Calculations with PBEsol in GPAW are used to find the biaxial strain in the (001) plane at which Si3Ge2 (C2/m) attains an in-plane stress of -1.76 GPa, to within 0.40 GPa. Calculations are available only at the settings -2.4, -1.2, +1.2 and +2.4 %.

The opening run is made at +2.4 % and gives 3.59 GPa. The value obtained so far is too high. Since more stretching needs more tensile stress, the next run uses +1.2 %, which gives 1.88 GPa. Following a straight line through the two latest results leads to about -1.4 %. The nearest setting, -1.2 %, produces -1.99 GPa. This satisfies the tolerance, which concludes the search.